Which biaxial strain in the (0001) plane brings GaSe (R3m) to the target band gap?

The aim is to find the biaxial strain in the (0001) plane at which GaSe (R3m) reaches a band gap of 0.326 eV, to within 0.040 eV. We use PBE+D3(BJ) calculations, run in VASP 6.6.1. We can only run the calculation at -2, -1, 0, +1 and +2 %.

To begin with, we calculate at 0 % and get 0.777 eV.

This is above the target, and one point is not enough to show which way to move. A second run at +2 % gives 0.324 eV.

That is inside the tolerance for a target of 0.326 eV, so we stop after two runs.